Which of the crystals with the zinc-blende structure has the wanted longitudinal speed of sound

The target is a longitudinal speed of sound of 5.192 km/s, within 0.100 km/s. The candidates are 10 crystals with the zinc-blende structure. They are calculated one after the other with CHGNet 0.3.0 in the chgnet package. For each candidate, the volume per atom is known from earlier calculations. The table shows these values.

\begin{tabular}{lr}
\hline
candidate & volume per atom (Å³) \\
\hline
CdS & 26.196 \\
SiC & 10.488 \\
SiSn & 27.793 \\
MgTe & 34.437 \\
BAs & 14.230 \\
GeC & 12.207 \\
AlAs & 23.565 \\
AlP & 20.934 \\
TlAs & 31.582 \\
CuCl & 19.686 \\
\hline
\end{tabular}

Earlier work on crystals with the zinc-blende structure links volume per atom to longitudinal speed of sound. A larger volume per atom mostly comes with a lower longitudinal speed of sound. The choice of candidates follows this.

First comes AlAs. The calculated longitudinal speed of sound is 4.234 km/s. This is too low. The next candidate should have a smaller volume per atom. CuCl, at 19.686 Å³, gives 4.076 km/s. The result for CuCl moved away from the target, against the rule of thumb. So the volume per atom is not all that counts. The search continues. Since the result is too low, the next choice is BAs, with a smaller volume per atom of 14.230 Å³. The calculation gives 5.153 km/s. This crystal is the one we were looking for. The search ends after three runs.